The workflow calculates the formation energy of 12 crystals of space group P4/nmm that contain oxygen, one at a time. It stops when a result lies within 0.03 eV/atom of -1.00 eV/atom. The calculations use PBE+D3(BJ) in the unnamed plane-wave code.

The following table lists the volume per atom of each candidate. These values come from earlier calculations.

```
candidate	volume per atom (Å³)
ZnSnO2	14.837
LaBiS2O	22.500
MgSnO2	14.510
GeSO	13.520
LaBiSe2O	24.694
ScBiS2O	19.780
ZnO	13.479
SnO	17.523
LiHO	8.415
MgZnSn2O4	14.687
YBiS2O	21.070
ZnCdSn2O4	15.524
```

The choice of candidates is guided by earlier results for crystals of space group P4/nmm that contain oxygen. In these, the formation energy is mostly lower when the volume per atom is larger.

1. Candidate one is ZnSnO2. It yields -1.19 eV/atom.
2. The value falls short of the target. A crystal with a smaller volume per atom is chosen next: ZnO, at 13.479 Å³. It gives -1.00 eV/atom.

Its result matches the target of -1.00 eV/atom within the tolerance. This crystal is the one sought.